**Candidate search for a given longitudinal speed of sound among crystals of three elements**

Among 12 crystals of three elements, one with a longitudinal speed of sound of 3.9 km/s ± 0.2 km/s is sought. Each candidate is calculated in turn, using PET-OMat-S in UPET.

The mean atomic mass of each candidate is already known:

| candidate | structure | mean atomic mass (u) |
|---|---|---|
| SnPbSe2 | P4/mmm | 121 |
| MnFeCo6 | Fm-3m | 58 |
| MnFe2Co | Cmmm | 56 |
| SiGe3Sn2 | Cm | 81 |
| HgCdTe2 | P3m1 | 142 |
| TaV2C3 | P-62c | 53 |
| Hf4NbC5 | I4/mmm | 87 |
| NbSi3C4 | Cmmm | 28 |
| Mg4MoN4 | P-43m | 28 |
| Hf2W3Si10 | C2/m | 79 |
| EuGeN2 | P3m1 | 63 |
| LiYTe2 | R3m | 88 |

For crystals of three elements, earlier results indicate that longitudinal speeds of sound mostly fall as mean atomic masses rise. Candidates are chosen accordingly.

First candidate: HgCdTe2. Its longitudinal speed of sound is 2.8 km/s.

The value is too low. SnPbSe2, with a lower mean atomic mass of 121 u, comes next and gives 3.3 km/s.

By a linear estimate from the last two results, the target lies at about 96 u in mean atomic mass. Next is LiYTe2 (88 u): 2.5 km/s.

The result for LiYTe2 moved away from the target, against the rule of thumb. Mean atomic mass is not all that counts. The search continues. To raise the value toward the target, a crystal with a lower mean atomic mass is chosen next: EuGeN2, at 63 u, which gives 3.9 km/s.

This crystal is the one sought. Search complete.